We calculate the formation energy of 16 crystals that contain copper one after another, with MACE-MPA-0 in MACE 0.3.16, until one lands within 0.080 eV/atom of -0.995 eV/atom.

From earlier calculations, the candidates have the following mean nearest-neighbour distances:

| candidate | mean nearest-neighbour distance (Å) |
|---|---|
| Ga2Cu2TeS3 (C2) | 2.36 |
| CuPbSe2 (P4/mmm) | 2.85 |
| Mg2ZnCuO4 (Pmmm) | 2.12 |
| Cu2GeSnO4 (P-3m1) | 1.93 |
| CuAu7 (Fm-3m) | 2.91 |
| Cu4SiSnO8 (P2/m) | 1.91 |
| Cd5CuO6 (P31m) | 2.11 |
| CaCu3Os4O12 (Im-3) | 2.02 |
| Li2CuGe (F-43m) | 2.59 |
| InCu4Ag (P-6m2) | 2.57 |
| CoNi2Cu (P2/m) | 2.49 |
| SrCuO2 (P4/mmm) | 2.14 |
| Sr2CuS2O (Immm) | 2.38 |
| Al4CuRh (C2/m) | 2.63 |
| In4Cu7Au (P2/m) | 2.68 |
| LaCu2PS2 (I4/mmm) | 2.53 |

For crystals that contain copper, earlier results link a larger mean nearest-neighbour distance to a higher formation energy in most cases. The search uses this to pick candidates.

The search begins with CuAu7, whose formation energy is 0.007 eV/atom. The value is too high. Next comes CoNi2Cu, with a smaller mean nearest-neighbour distance of 2.49 Å, and it gives 0.077 eV/atom. The rule of thumb fails for CoNi2Cu, whose result lies further from the target. Other factors than the mean nearest-neighbour distance matter too. Since the value is too high, we choose CaCu3Os4O12, whose mean nearest-neighbour distance is smaller at 2.02 Å. Its result is -1.143 eV/atom. By a straight line through the last two results, the target lies near a mean nearest-neighbour distance of 2.08 Å. Closest among those left is Cd5CuO6 with 2.11 Å, and it gives -1.015 eV/atom. This crystal meets the target of -0.995 eV/atom. The search ends after four runs.